At which strain along [001] under uniaxial stress does the volume per atom of RhSi (P2_1/c) reach 12.729 Å³, within 0.010 Å³? Calculations with PET-OMAD-S in UPET answer this. The data set covers -3.6, -2.4, -1.2 and 0 % and no other settings.

The first run, at -1.2 %, gives 12.897 Å³.

The last value was too high. It is known that stretching a crystal usually gives it more volume. The next run therefore uses -3.6 %, and the result is 12.728 Å³.

This is within the tolerance. The search ends here.

By interpolation between the runs, the value 12.729 Å³ lies at about -3.59 %.